## Dependence of the volume per atom of Co10B4TeC (I422) on biaxial strain in the (001) plane

The search determines the biaxial strain in the (001) plane at which the volume per atom of Co10B4TeC (I422) reaches 9.243 Å³ to within 0.020 Å³, using PBE calculations in VASP. The runs are restricted to -3, -2, -1 and 0 %.

Run one, at -1 %, gives 9.290 Å³. It is known that stretching a crystal usually gives it more volume. As the value obtained so far is too high, -3 % is chosen next and yields 9.100 Å³.

As -3 % and -1 % bracket the target, the intermediate setting -2 % is chosen, with 9.193 Å³. The search finds no suitable setting. Results for -2 % and -1 %, which are neighbours, bracket 9.243 Å³ without either falling within the tolerance. Interpolating linearly between them gives about -1.5 %, while the closest actual setting is -1 %, at 9.290 Å³.